# Finding the biaxial strain in the (010) plane that gives Li4BrCl3 (C2/m) a wanted band gap

At which biaxial strain in the (010) plane does Li4BrCl3 (C2/m) have a band gap of 5.3 eV, within 0.1 eV? To find out, we run PBE calculations in SIESTA 5.4.2 at several settings. Here the available settings are -2.4, -1.2, 0, +1.2 and +2.4 %, and results exist for no others.

At 0 %, the first run gives a value of 5.5 eV. That lies above the target. To learn which way to move, we add a run at -2.4 %, which gives 5.8 eV. A straight line through the last two runs reaches the target at about +1.6 %. The nearest available setting is +1.2 %, which gives 5.3 eV. This is within the tolerance, so the search ends here after three runs.